At which biaxial strain in the (0001) plane does Cd2I3Cl (R-3m) reach a mean nearest-neighbour distance of 2.889 Å, within 0.002 Å? I worked this out with PBE+D3(BJ) calculations in Quantum ESPRESSO. The setup allows runs at -0.8, 0, +0.8 and +1.6 %, but not at any other setting.

Starting at 0 %, the calculation gave 2.878 Å.

With the current value too low, and given that stretching a crystal usually moves its atoms apart, the sensible next step was +0.8 %. It produced 2.886 Å.

That went the right way but not far enough, so I went further, to +1.6 %. It gave 2.894 Å.

Neither of the adjacent settings +0.8 % and +1.6 % gets within the tolerance, although 2.889 Å lies between what they give. The best of them is +0.8 %, with 2.886 Å. By linear interpolation the target would be reached at about +1.10 %, which is not one of the available settings.